# Finding the pressure that gives ZnSnSb2 (I-42d) a chosen lattice parameter c

The aim here is to find the pressure at which the lattice parameter c of ZnSnSb2 (I-42d) reaches 12.5567 Å, to within 0.0100 Å. This was done with calculations using optB88-vdW in SIESTA. In practice, runs were possible at the following settings and no others: 0, 1, 2 and 4 GPa.

The search began with a run at 1 GPa, giving 12.7633 Å. It is known that pressure usually shortens the lattice parameters. As the result up to this point was too high, this pointed towards 4 GPa, which gave 12.5541 Å. The result is within the tolerance of the target, so the search finished after two runs.